Search over share of Te replaced by Se for a set lattice parameter a of HgTe (zinc blende)

The question is which share of Te replaced by Se brings the lattice parameter a of HgTe (zinc blende) to 6.0930 Å, within 0.0200 Å. Calculations with Stillinger-Weber in LAMMPS answer it. The set of possible settings is limited to 0, 25, 50, 75 and 100 %.

Starting at 25 % yields 6.3662 Å. The value is too high, and one run gives no direction. So the next run is at 75 %. It gives 6.1780 Å. The linear estimate from the last two runs is about 98 %. The closest setting on offer is 100 %. The result is 6.0840 Å. This is close enough to 6.0930 Å. The search is complete.

The table lists every run described above, in the order made.

```
share replaced (%)	a (Å)
25	6.3662
75	6.1780
100	6.0840
```